Among 10 crystals of four elements, one with a band gap of 1.952 eV is sought, within 0.080 eV. The candidates are calculated one by one with PW91 in SIESTA.

The table below lists the formation energy of each candidate. These values come from earlier calculations.

| candidate | structure | formation energy (eV/atom) |
|---|---|---|
| ZnInTlO4 | R3m | -1.2912 |
| Al2GaSb2As | Pm | -0.2662 |
| Zr3Hf2TiN4 | Cm | -1.5645 |
| GaIn2Sb2P | P3m1 | -0.1493 |
| TiCo2IrSi4 | Pm | -0.3927 |
| TiCd2SiO6 | Fm-3m | -2.0958 |
| BaCaTi2O6 | P4mm | -3.3590 |
| Ba2ScTaO6 | Fm-3m | -3.4665 |
| Ba2TiPbO6 | Fm-3m | -2.4895 |
| Hg6Te2SeS3 | P3m1 | -0.3287 |

The choice of candidate relies on earlier results for crystals of four elements. In those results, the band gap is mostly smaller where the formation energy is higher.

The search starts with ZnInTlO4. The result is 0.000 eV.

The result is below the target. The next candidate should have a lower formation energy. That is Ba2ScTaO6, at -3.4665 eV/atom, which gives 2.997 eV.

The linear estimate for the formation energy is about -2.7080 eV/atom. Of the remaining crystals, Ba2TiPbO6 is closest, at -2.4895 eV/atom. The value is 0.947 eV.

From a straight line through the last two results, the formation energy should be about -2.9685 eV/atom. BaCaTi2O6, with -3.3590 eV/atom, is the nearest one left. It gives 1.911 eV.

This matches the target of 1.952 eV within the tolerance. The search ends with this crystal.